Crystals of four elements: screening by minimum optical phonon frequency

Candidates are 10 crystals of four elements. Want minimum optical phonon frequency at 162 cm⁻¹, within 4 cm⁻¹. PBEsol in VASP 6.6.1, one at a time. Earlier calculations give the bulk modulus of each candidate. They are listed below.

| candidate | structure | bulk modulus (GPa) |
|---|---|---|
| YSc2InN4 | I-4m2 | 190.6 |
| YBi2ClO4 | P4/mmm | 77.9 |
| ScGaAsP | P3m1 | 65.9 |
| ZrInAgTe3 | P2_1/m | 32.8 |
| YSc2InN4 | C2/m | 190.0 |
| MgZnCd2Se4 | Amm2 | 53.7 |
| Mg4GaCuO6 | P2/m | 145.8 |
| Sc2Al2InN5 | C2/m | 209.6 |
| Al3GaSb2As2 | Pm | 60.9 |
| B3AsPN | P3m1 | 180.6 |

We pick using a trend seen before in crystals of four elements. Those with a higher bulk modulus mostly have a higher minimum optical phonon frequency. The trend is not assumed beyond crystals of four elements. Mg4GaCuO6 first. Result: 52 cm⁻¹. Too low a result points to a higher bulk modulus, and Sc2Al2InN5, at 209.6 GPa, is calculated next, yielding 161 cm⁻¹. So this crystal meets the target of 162 cm⁻¹. Search finished after two runs.